# Finding the biaxial strain in the (001) plane that gives AlAgSeS (I2_12_12_1) a target density

We want to find the biaxial strain in the (001) plane that brings the density of AlAgSeS (I2_12_12_1) to 4.67 g/cm³, give or take 0.01 g/cm³, using PBEsol in VASP 6.6.1. Runs can be done at -3, -2, -1 and 0 %, but not at any setting in between or beyond.

At 0 %, the first result is 4.58 g/cm³. So far the value is too low. Since stretching a crystal usually lowers its density, the next setting to try is -2 %, which gives 4.64 g/cm³.

A straight line through the last two runs reaches the target at about -3.0 %. The nearest available setting is -3 %, which gives 4.67 g/cm³. This result is close enough, so no further runs are needed.

The runs discussed so far are summarised below in the order they were done.

| strain (%) | density (g/cm³) |
|---|---|
| 0 | 4.58 |
| -2 | 4.64 |
| -3 | 4.67 |